At which biaxial strain in the (001) plane does the volume per atom of V2Te2O9 (Fdd2) reach 13.43 Å³, within 0.04 Å³? We answer this with PBEsol calculations in VASP 6.6.1. The available settings are -1.5, 0, +1.5 and +3 %. Runs at any other setting are not possible.

The first setting is 0 %. It gives 12.82 Å³.

From physics we know that stretching a crystal usually gives it more volume. The current value is too low, so we move to +3 %. The result is 13.46 Å³.

This is close enough to 13.43 Å³. The search ends after two runs.

Between the runs, the exact value 13.43 Å³ lies at about +2.86 %.